## The volume per atom across crystals that contain lanthanum: locating a target value

We search 12 crystals that contain lanthanum for one with a volume per atom of 22.51 Å³ within 0.70 Å³, calculating volume per atom with PET-OMat-S in UPET 0.3.1 for one candidate at a time. The following table lists the known mean atomic mass of each candidate.

| candidate | mean atomic mass (u) |
|---|---|
| LaY (R3m) | 113.9 |
| La3Sc3Tl2C2 (P-4m2) | 98.4 |
| LaSc2FeO6 (R3) | 38.1 |
| LaZn3SiPb (P6_3/mmc) | 95.1 |
| La2AuPt3Sn4 (Amm2) | 153.5 |
| NaSrLaWO6 (F-43m) | 52.9 |
| LaInPd2 (P6_3/mmc) | 116.6 |
| CaLaSn5Pb (Pmm2) | 122.5 |
| LaSmSb2Te2 (P4mm) | 131.3 |
| La3Fe4Ru4B6 (Fmm2) | 65.2 |
| LaAl2BiO6 (I-42m) | 49.8 |
| La2ScFeO6 (Pm) | 47.5 |

Candidates are ordered using a trend found earlier for crystals that contain lanthanum, in which a higher mean atomic mass mostly goes with a larger volume per atom.

Initial candidate: La2ScFeO6, with 15.82 Å³. The result is too low. Next is a crystal with a higher mean atomic mass: LaZn3SiPb, with 95.1 u. It gives 21.82 Å³. This crystal is therefore identified as the one sought, and no further candidates are examined.